For HgSbSeS2 (single layer), we search for the biaxial strain in its plane that brings the band gap to 0.961 eV, within 0.008 eV. Each run uses LDA in FLEUR. PBEsol provides the relaxed crystal structures that these calculations start from. The available runs use 0, +0.8, +1.6 and +3.2 %, and nothing lies in between.

We start at 0 % and obtain 0.930 eV. The search starts at the end of the available range, but the value there is too low. As a result, every remaining candidate lies on one side, and +1.6 % comes next. It yields 0.997 eV. A linear estimate gives about +0.74 %. Since +0.8 % is the nearest available setting, we run it and get 0.959 eV. That is close enough to the target of 0.961 eV, and the search ends here.